### Setting the electronic permittivity of CdPtF6 (R-3) by biaxial strain in the (0001) plane

Which biaxial strain in the (0001) plane gives CdPtF6 (R-3) an electronic permittivity of 3.037? A deviation of up to 0.004 is accepted. The electronic permittivity is calculated with PBEsol in the unnamed plane-wave code. The available settings are -2.4, -1.2, 0, +1.2 and +2.4 %. No others can be computed.

We start at 0 % and get 3.069. This is too high. With a single run the direction is unknown, so we test +2.4 % and get 3.026. The target is crossed somewhere between 0 % and +2.4 %. A run at +1.2 % gives 3.046. Result of the search: no setting fits. 3.037 sits between the values for the neighbours +1.2 % and +2.4 %, and both are too far off. The nearer is +1.2 %, at 3.046. Joining the two results by a straight line gives about +1.7 %.

The runs, in the order they were carried out, are collected here.

| strain (%) | electronic relative permittivity |
|---|---|
| 0 | 3.069 |
| 2.4 | 3.026 |
| 1.2 | 3.046 |